I looked for a minimum direct gap of 0.34 eV, within 0.06 eV, among 9 crystals that contain arsenic. Each candidate was calculated in turn, using LDA in CP2K 2026.2. Before these runs, the structures were relaxed with a different method, PBEsol. Each candidate's mean atomic mass was already available:

| candidate | structure | mean atomic mass (u) |
|---|---|---|
| Al2Ga3AsP4 | Cm | 46 |
| AlAsO4 | P3_121 | 28 |
| AlGa2AsN4 | Pm | 37 |
| Al4GaAs5 | R3m | 55 |
| Al3InAs4 | Amm2 | 62 |
| Al2InAsP2 | P3m1 | 51 |
| InAsO4 | P3_121 | 42 |
| Cu6Hg3As4S12 | R3 | 67 |
| Al6As5P | Cm | 47 |

I chose by mean atomic mass. In earlier results for crystals that contain arsenic, crystals with a higher mean atomic mass mostly have a smaller minimum direct gap.

I started with AlAsO4, which gave 3.95 eV. That is too high, so I picked a crystal with a higher mean atomic mass: Cu6Hg3As4S12, at 67 u. It gave 0.32 eV. That matches 0.34 eV within the tolerance. This is the one. It took two runs.